Setting the biaxial strain in the (0001) plane to match a wanted maximum zone-centre phonon frequency without LO shift for AlCuTe2 (P3m1)

The question here is at which biaxial strain in the (0001) plane the maximum zone-centre phonon frequency without LO shift of AlCuTe2 (P3m1) reaches 384.70 cm⁻¹, within 0.40 cm⁻¹. We answer it with PET-MAD-S 1.6+D3(BJ) calculations in UPET 0.3.1. The set of settings that can be run is fixed to -1, -0.5, 0, +0.5 and +1 %.

The first run, at 0 %, gives 380.49 cm⁻¹. Too low so far. A second run at −1 % will show which direction to take, and it gives 384.85 cm⁻¹. That is close enough to 384.70 cm⁻¹, and the search ends after two runs. Exactly 384.70 cm⁻¹ would correspond to about −0.966 %, going by interpolation between the runs.